It is to be found which of 11 crystals that contain silicon reaches an effective electron mass of 0.340 mₑ to within 0.010 mₑ. For this, PBEsol calculations in VASP are run on one candidate at a time.

Earlier calculations provide the minimum direct gap of every candidate, as shown below.

```
candidate      structure  minimum direct gap (eV)
ZrSi3O8               C2                      5.3
Sc4HfSi2GeO14         Cm                      4.5
SiGeSeS3              P1                      2.1
HfSi2SnO8             Pm                      2.3
Na2HgSiO4         C222_1                      1.7
Na2Si2O5          I4_1/a                      4.1
ZrSi2SnO8          I-4m2                      2.8
ZnSiP2             I-42d                      1.2
HfSi2SnO8          I-4m2                      2.9
SiGe4SnN8             Pm                      1.9
Mg2SiSnO6             Cm                      2.3
```

Earlier results for crystals that contain silicon show that those with a larger minimum direct gap mostly have a larger effective electron mass. This trend is used to guide the choice of candidates.

A first calculation was made for Na2HgSiO4, giving 0.460 mₑ.

That is too high, so the next candidate should have a smaller minimum direct gap: ZnSiP2, with a minimum direct gap of 1.2 eV. It gives 0.340 mₑ.

This crystal is therefore taken to be the one sought, and the search is concluded after two runs.